The task: find, among 11 crystals of space group P6_3/mmc, a crystal whose density equals 1.663 g/cm³ to within 0.300 g/cm³. RPBE calculations in VASP 6.6.1 handle one candidate at a time.

The mean atomic mass is known beforehand for every candidate, as the table shows.

```
candidate,mean atomic mass (u)
Ni,58.7
Cr,52.0
SrMg2,45.4
Zn,65.4
Mn,54.9
Lu,175.0
Pb,207.2
Be,9.0
Bi,209.0
Ba,137.3
Ca,40.1
```

We let earlier results guide the choice: for crystals of space group P6_3/mmc, the density is mostly higher where the mean atomic mass is higher. A first calculation for Lu yields 9.470 g/cm³. Since the value is too high, we choose Be, with a lower mean atomic mass of 9.0 u, and obtain 1.846 g/cm³. With this the target 1.663 g/cm³ is reached, and this crystal is our answer. The search uses two runs.